### Finding the biaxial strain in the (11-20) plane that gives HfTaV4 (R-3m) a chosen volume per atom

Here we look for the biaxial strain in the (11-20) plane at which the volume per atom of HfTaV4 (R-3m) equals 15.05 Å³, within 0.04 Å³, based on PET-MAD-S 1.6 calculations in UPET 0.3.1. Runs are available only at the following settings: -4.5, -3, -1.5 and 0 %.

At -3 %, the starting point, the result is 15.18 Å³. At this point the value is too high. We know that stretching a crystal usually gives it more volume. Following that, the next choice is -4.5 %, and the result is 14.96 Å³. No setting meets the tolerance. The target of 15.05 Å³ lies between the results for -4.5 % and -3 %, but neither is close enough. The closest is -4.5 %, with 14.96 Å³. A straight line between the two results reaches 15.05 Å³ at about -3.9 %.